We look for a crystal among 12 crystals that contain phosphorus whose density is 4.46 g/cm³, to within 0.30 g/cm³. Each candidate is calculated in turn, using SevenNet-l3i5 in SevenNet 0.13.0. Each candidate's mean atomic mass is already known. The table below shows these values.

| candidate | structure | mean atomic mass (u) |
|---|---|---|
| CsLaP2O7 | P4/mmm | 41 |
| Ru2P | Pnma | 78 |
| B7PN6 | I-4m2 | 14 |
| CoReP | Pnma | 92 |
| Al2AsP | Pmc2_1 | 40 |
| CuPO2 | P4mm | 32 |
| Al2InP3 | P3m1 | 44 |
| Ga5AsP4 | Cm | 55 |
| Ni2PI | Pmn2_1 | 69 |
| ScInP2 | P4/mmm | 55 |
| ZnGaPS | R3m | 50 |
| PtP2 | Pa-3 | 86 |

Earlier results indicate a rule for crystals that contain phosphorus. Those with a higher mean atomic mass mostly show a higher density. The search relies on this rule.

The first candidate is Ni2PI. Its density comes out as 6.29 g/cm³. The target is lower than this result. A candidate with a lower mean atomic mass is therefore chosen. Ga5AsP4, at 55 u, gives 4.26 g/cm³. This crystal meets the requirement. The search ends after two runs.